Here the search runs over 11 crystals of four elements: the aim is a Debye temperature of 516.3 K, within 20.0 K, and each candidate is calculated on its own with PET-OMat-S in UPET 0.3.1.

The table that follows sets out the mean nearest-neighbour distance for each candidate, taken from earlier calculations.

| candidate | mean nearest-neighbour distance (Å) |
|---|---|
| Li2CrCoO4 (C2/m) | 1.982 |
| TaNb2V3N6 (P-6) | 1.994 |
| TiAlCN (P4/mmm) | 2.112 |
| GaBAsP (Pmm2) | 2.161 |
| TiAlIrRu (P4mm) | 2.626 |
| Ti2CoRuSi8 (P2/m) | 2.428 |
| Ta5NbC3N3 (Imm2) | 2.118 |
| AlGa2InSb4 (P-4m2) | 2.723 |
| Mg2Zn2CdTe5 (Pm) | 2.739 |
| V2NiSnO8 (C2/m) | 1.789 |
| CoNi2Si3Ge3 (I-4m2) | 2.393 |

The choice is guided by what earlier results show for crystals of four elements: those with a larger mean nearest-neighbour distance mostly have a lower Debye temperature.

We start with CoNi2Si3Ge3, which gives 331.6 K. To bring the value up, the next choice has a smaller mean nearest-neighbour distance: TiAlCN, at 2.112 Å, giving 895.5 K. Since the value is above the target, a crystal with a larger mean nearest-neighbour distance comes next. GaBAsP, whose mean nearest-neighbour distance is 2.161 Å, yields 483.6 K. The result falls short, pointing to a crystal with a smaller mean nearest-neighbour distance. We take Ta5NbC3N3, at 2.118 Å, and obtain 519.1 K. This is the crystal being sought, so the search ends here.